# Screening crystals that contain arsenic for a target transverse speed of sound

One candidate at a time, MACE-MPA-0 calculations in MACE give the transverse speed of sound of 10 crystals that contain arsenic, until one reaches 2.788 km/s within 0.050 km/s.

Known values of the mean atomic mass for the candidates:

| candidate | mean atomic mass (u) |
|---|---|
| In6As5P (P3m1) | 91.21 |
| Al3GaInAs2P3 (Pm) | 50.83 |
| Mg3BiAs2P (P-6m2) | 66.10 |
| AlIn3Sb2As2 (Cmm2) | 95.60 |
| Ga2AsP (R3m) | 61.34 |
| Al2In2SbAs2P (Pm) | 73.27 |
| TaNbMo2As8 (Pm) | 88.76 |
| In2AsP (P4/nmm) | 83.88 |
| Al8Sb4As3P (C2) | 59.91 |
| Al4In2As5P (Cm) | 61.93 |

In crystals that contain arsenic, earlier results link a higher mean atomic mass mostly to a lower transverse speed of sound. This trend guides which candidate comes next.

The search begins with In6As5P, at 2.043 km/s. To raise the result, Mg3BiAs2P is chosen for its lower mean atomic mass of 66.10 u. It gives 1.655 km/s. The result for Mg3BiAs2P runs against the rule of thumb and away from the target, showing that more than the mean atomic mass counts. The search goes on. Since the value falls short of the target, Al3GaInAs2P3 follows, with a lower mean atomic mass (50.83 u) and a result of 3.179 km/s. A straight line through the last two results puts the target at a mean atomic mass of about 54.75 u. Of those left, Al8Sb4As3P comes nearest (59.91 u) and gives 2.809 km/s. At 2.809 km/s, Al8Sb4As3P reaches the target of 2.788 km/s. In total, four runs were needed.